The aim is to find the biaxial strain in the (110) plane at which the band gap of Na2O (antifluorite) reaches 4.137 eV, within 0.010 eV. This is determined by calculations with TASK in GPAW. Before these calculations, the structures had been relaxed with PBEsol. Calculations can be carried out only at the following settings: 0, +0.8, +1.6 and +2.4 %.

The search begins at 0 %, where the result is 4.332 eV. At the limit of the range the value obtained was higher than required. The search therefore moves inward to +1.6 %, for which the calculation gives 4.204 eV.

Drawing a straight line through the two latest results gives about +2.44 % for the target. The run is made at +2.4 %, the nearest available setting, and yields 4.139 eV. With 4.139 eV at +2.4 %, the target is met after three runs.